Searching films that contain cadmium for a wanted electron affinity

The task: among 10 films that contain cadmium, find a crystal with an electron affinity of 4.044 eV, within 0.040 eV. VASP with HSEsol calculates one candidate after another. Before these calculations, the crystal structures were relaxed with r2SCAN.

We know the band gap of each candidate from earlier calculations, and the table shows these values.

```json
[
  {"candidate": "MgZn2CdO4(010)", "crystal structure": "Amm2", "film": "8.0 Å", "band gap (eV)": 0.65},
  {"candidate": "MgCdS2(11-20)", "crystal structure": "R3m", "film": "8.1 Å", "band gap (eV)": 3.38},
  {"candidate": "Cd2HgTeS2(11-20)", "crystal structure": "P3m1", "film": "4.3 Å", "band gap (eV)": 2.57},
  {"candidate": "MgZn3CdSe5(100)", "crystal structure": "Imm2", "film": "4.1 Å", "band gap (eV)": 3.13},
  {"candidate": "CdO(11-20)", "crystal structure": "wurtzite", "film": "3.6 Å", "band gap (eV)": 2.38},
  {"candidate": "MgCdSe2(11-20)", "crystal structure": "R-3m", "film": "7.9 Å", "band gap (eV)": 1.36},
  {"candidate": "HgCdTe2(11-20)", "crystal structure": "P3m1", "film": "4.6 Å", "band gap (eV)": 2.58},
  {"candidate": "Cd2Pb3Se5(010)", "crystal structure": "C2/m", "film": "12.0 Å", "band gap (eV)": 1.64},
  {"candidate": "CdSiBi2(110)", "crystal structure": "I-42d", "film": "4.6 Å", "band gap (eV)": 0.80},
  {"candidate": "InCdSbS(11-20)", "crystal structure": "R3m", "film": "8.8 Å", "band gap (eV)": 1.76}
]
```

Earlier results for films that contain cadmium show that those with a larger band gap mostly have a smaller electron affinity, and this guides the choice of the next candidate. For MgZn2CdO4(010), the first candidate, the calculated electron affinity is 4.978 eV. A larger band gap should bring the value down, so we try CdO(11-20) (2.38 eV) and find 4.250 eV. A linear estimate from the last two results points to a band gap near 2.87 eV. The closest remaining candidate is MgZn3CdSe5(100) (3.13 eV), which yields 3.264 eV. From a straight line through the last two results, the target corresponds to a band gap of about 2.54 eV. Of the crystals left, Cd2HgTeS2(11-20) (2.57 eV) fits best and returns 3.665 eV. The search ends here without a match. The results so far, together with the rule that guides the search, place the wanted crystal at a band gap between 2.38 eV and 2.57 eV, but none of the untried candidates falls in that range. The closest result is that of CdO(11-20), at 4.250 eV.